**Crystals of three elements: finding a crystal by its transverse speed of sound**

Here the target is a transverse speed of sound of 1.319 km/s, within 0.090 km/s. There are 10 crystals of three elements to choose from. We work through them one at a time with PET-OMat-S in UPET 0.3.1. Earlier calculations give the volume per atom of each candidate. They are listed below.

```
candidate  structure  volume per atom (Å³)
Hf2SiN4         Imma                11.736
MnCdS2          C2/m                19.289
CoNiP2          Pmma                12.208
Nb5WMo4       P4/mmm                16.968
Co2PdPt         Pmmm                13.372
YPbBi2        P4/mmm                30.357
Cd4SnSe5      I4/mmm                24.501
ZnAgPt2       P4/mmm                15.581
Ru2W3Si10       C2/m                13.552
Co2Ni9Pt      P4/mmm                11.246
```

We use a rule from earlier results for crystals of three elements. A larger volume per atom usually comes with a lower transverse speed of sound. This guides the choice.

Start with Hf2SiN4. The calculated transverse speed of sound is 3.182 km/s.

The result is above the target. We move to Cd4SnSe5, with a larger volume per atom of 24.501 Å³. Its result is 2.035 km/s.

That is too high. So we pick a crystal with a larger volume per atom: YPbBi2, whose volume per atom is 30.357 Å³. It gives 1.155 km/s.

No match, then. The volume per atom of the wanted crystal ought to lie between 24.501 Å³ and 30.357 Å³. That follows from the results and from the rule that guided the search. Yet none of the remaining candidates has a volume per atom in that range. The best result was for YPbBi2: 1.155 km/s.